## How to tune the mean nearest-neighbour distance of ZrHfGe2O8 (I-4) through the biaxial strain in the (001) plane

Our goal is a mean nearest-neighbour distance of 1.8617 Å for ZrHfGe2O8 (I-4), within 0.0020 Å, and the setting we can change is the biaxial strain in the (001) plane. We find it by running PBE calculations in VASP. The settings available to us are limited to 0, +1, +2 and +3 %, so the search has to stay within these values.

The search starts at 0 %, where the result is 1.8530 Å. The value so far is too low. We know that stretching a crystal usually moves its atoms apart, so the next setting should lie on the side this points to. We try +2 %, which gives 1.8729 Å. A straight line through the last two runs reaches the target at about +0.9 %. The nearest setting available is +1 %, and it gives 1.8628 Å. We have reached 1.8617 Å within the tolerance, and the search ends here.

To keep track of the steps, all runs are collected here in the order they were carried out.

```
strain (%)	mean nearest-neighbour distance (Å)
0	1.8530
2	1.8729
1	1.8628
```